Question: which of 9 crystals that contain gallium has a minimum direct gap of 1.63 eV, within 0.06 eV? We calculate the minimum direct gap with r2SCAN+D3(BJ) in GPAW 26.7.0, one candidate at a time. From earlier calculations, the volume per atom of each candidate is already known:

| candidate | structure | volume per atom (Å³) |
|---|---|---|
| Ga2SbAs | P-4m2 | 25.367 |
| GaB2As2P | P3m1 | 15.717 |
| Al2GaP3 | I-4m2 | 20.331 |
| AlGaTe2 | P3m1 | 30.646 |
| GaN | wurtzite | 11.594 |
| Ga2SeS | P-6m2 | 23.146 |
| Ga2In2SeS3 | Cm | 24.661 |
| GaIn3Te4 | P3m1 | 34.298 |
| Ga2AsP | P3m1 | 21.406 |

For crystals that contain gallium, earlier results point one way: a larger volume per atom mostly comes with a smaller minimum direct gap. The choice of candidate follows this.

The first crystal calculated is Ga2In2SeS3. Result: 1.41 eV.

Too low, so we go to a smaller volume per atom: Ga2SeS (23.146 Å³), which gives 1.65 eV.

That matches the target of 1.63 eV, so this crystal is the one, found after two runs.